The question is at which pressure the maximum atomic spin moment of AlCoCu (Imma) reaches 0.93 μB, within 0.01 μB. Calculations with PBE in VASP answer it. Before these calculations, all structures were relaxed with PBEsol. Runs are available only at the following settings: 0, 4, 8 and 12 GPa.

Run one is at 0 GPa. It gives 0.98 μB. The first setting tried was the outermost one available. The value it produced was too high. Only one direction is left open. The next run uses 8 GPa and returns 0.90 μB. A straight line through the two latest points reaches the target at roughly 5.0 GPa. The setting 4 GPa comes closest. The run there gives 0.93 μB. This lies within the tolerance, and the search ends.